Finding the biaxial strain in the (0001) plane that gives Ti2ZnCdO6 (R3) a set mean nearest-neighbour distance

At which biaxial strain in the (0001) plane does the mean nearest-neighbour distance of Ti2ZnCdO6 (R3) come to 1.9228 Å? We accept results within 0.0008 Å. The calculations use PBEsol in GPAW 26.7.0. Only the following settings are possible for the runs: -1, -0.5, 0, +0.5 and +1 %.

We start at 0 %. The result is 1.9269 Å.

It is known that stretching a crystal usually moves its atoms apart. The current value is too high, so the next setting was -0.5 %. This run gave 1.9232 Å. This is within the tolerance, and the search is finished.